The task is to find, among 11 crystals that contain titanium, a crystal whose maximum zone-centre phonon frequency without LO shift is 590 cm⁻¹ within 20 cm⁻¹. Each candidate is calculated in turn with PET-MAD-S 1.6, using UPET.

For each candidate the mean nearest-neighbour distance has been calculated before, and the values are listed in the table.

| candidate | structure | mean nearest-neighbour distance (Å) |
|---|---|---|
| Ti2Mo2CN3 | Pmm2 | 2.104 |
| Ti3AlGe | Pm-3m | 2.523 |
| Ti2Al2CN | Imm2 | 2.037 |
| Ti3Ru | Cmcm | 2.652 |
| Ti3SeS2 | Cm | 2.480 |
| Ti3AlB2 | P6_3/mmc | 2.318 |
| TiZn2AuPd4 | R-3m | 2.612 |
| Ti3NbSi2Ge2 | Pmmm | 2.610 |
| HfTi3C4 | P4/mmm | 2.161 |
| TiGeO3 | P4mm | 1.901 |
| TiNbGa6 | C2/m | 2.665 |

In earlier results for crystals that contain titanium, those with a larger mean nearest-neighbour distance have mostly had a lower maximum zone-centre phonon frequency without LO shift, so we choose candidates with this in mind. We begin with TiGeO3, and its maximum zone-centre phonon frequency without LO shift is found to be 833 cm⁻¹. Since the value is too high, we choose HfTi3C4, with a larger mean nearest-neighbour distance of 2.161 Å, and obtain 674 cm⁻¹. A linear estimate from the last two results points to a mean nearest-neighbour distance of roughly 2.298 Å. Among those not yet tried, Ti3AlB2 lies nearest with 2.318 Å, and we obtain 597 cm⁻¹. So this is the crystal we were seeking, and no further candidates need be examined.